How the biaxial strain in the (010) plane sets the density of Pd3Bi2Se2 (C2/m)

The aim here is to find the biaxial strain in the (010) plane at which Pd3Bi2Se2 (C2/m) has a density of 9.200 g/cm³, to within 0.010 g/cm³, using MACE-MPA-0 in MACE. The calculations are limited to a fixed set of settings, namely 0, +1, +2 and +3 %.

A first calculation at 0 % yields 9.382 g/cm³.

It is well established that stretching a crystal usually lowers its density. With the current value too high, the sensible next choice is +2 %, and it yields 9.198 g/cm³. This meets the tolerance, and the search ends here, having taken two runs in total.